A mean nearest-neighbour distance of 1.967 Å, within 0.030 Å, is the target. The 9 candidates are crystals of three elements, and each is calculated individually with PET-OMAD-S in UPET 0.3.1.

For all candidates, the mean atomic mass is known in advance. It is listed in the following table.

| candidate | structure | mean atomic mass (u) |
|---|---|---|
| TaPtSi2 | Pmn2_1 | 108.0 |
| HfTiC2 | P3m1 | 62.6 |
| ZnPbS2 | P-4m2 | 84.2 |
| CdPb3Te4 | R-3m | 155.6 |
| BaPO3 | P2_1/c | 43.3 |
| CdPbAs2 | Aem2 | 117.4 |
| WGeO4 | I-4m2 | 53.4 |
| Cd3Se2S | Imm2 | 87.9 |
| TaMoN2 | Pmma | 76.2 |

Earlier results for crystals of three elements point to a relation between mean atomic mass and mean nearest-neighbour distance. A higher mean atomic mass mostly comes with a larger mean nearest-neighbour distance. The search is guided by this relation.

Beginning with HfTiC2, the calculated mean nearest-neighbour distance is 2.158 Å. The result is above the target. The next candidate, BaPO3, has a lower mean atomic mass of 43.3 u and gives 1.775 Å. Line through the last two results: mean atomic mass ≈ 53.0 u. Nearest candidate left is WGeO4 at 53.4 u. It gives 1.955 Å. This crystal is therefore the one that was sought.